**Matching a required Drude plasma energy within a set of crystals that contain tantalum**

Among 8 crystals that contain tantalum, a crystal with a Drude plasma energy of 4.018 eV, within 0.100 eV, was sought. Candidates were calculated one after another using PBEsol in VASP 6.6.1. The following values of Fermi velocity, one per candidate, came from earlier calculations.

```
candidate         mean Fermi velocity (×10⁵ m/s)
TaVC (P3m1)                                2.583
TaMo3 (R-3m)                               7.518
TaAu (P4/nmm)                              2.866
TaGaN2 (P3m1)                              3.953
TaSiC2 (R3m)                               3.732
ZrTaCN (R3m)                               7.675
TaCoRu2 (P4/mmm)                           3.964
TaNbMo2 (Cmmm)                             6.318
```

Among crystals that contain tantalum, a higher Fermi velocity had mostly gone with a higher Drude plasma energy in earlier results, and the choice was guided by this. For the first candidate, TaSiC2, the calculated Drude plasma energy was 3.862 eV. The value was too low. The search moved to a higher Fermi velocity with TaGaN2 (3.953 ×10⁵ m/s), which gave 4.036 eV. Its result lay close enough to the target of 4.018 eV, so this was the crystal that was looked for.